### Finding the biaxial strain in the (110) plane that gives ZrHfNbN3 (I4mm) a set density

Find, with PBEsol in VASP 6.6.1, the biaxial strain in the (110) plane that gives ZrHfNbN3 (I4mm) a density of 9.83 g/cm³ within 0.03 g/cm³. The available settings are -2, -1, 0, +1 and +2 %, and no others.

At -2 %: 10.31 g/cm³. Stretching a crystal usually lowers its density. With the value too high, the search moves to 0 %, which gives 9.97 g/cm³.

Drawing a straight line through the last two results gives roughly +0.8 %. The closest setting, +1 %, yields 9.81 g/cm³. This lies within the tolerance. Done after three runs.